# Finding the strain along [100] under uniaxial stress at which SiO2 (rutile) reaches a target volume per atom

Calculations with PET-OMat-S in UPET 0.3.1 determine at which strain along [100] under uniaxial stress the volume per atom of SiO2 (rutile) reaches 7.913 Å³ within 0.010 Å³. Calculations are available only at -3, -1.5, 0, +1.5 and +3 %.

The calculation at 0 % comes first and gives 8.047 Å³.
The value so far is too high. Since stretching a crystal usually gives it more volume, the next setting is -1.5 %, which gives 7.985 Å³.
A straight line through the last two runs reaches the target at about -3.2 %. The nearest available setting, -3 %, gives 7.919 Å³.
This is within tolerance: -3 % gives 7.919 Å³, found in three runs.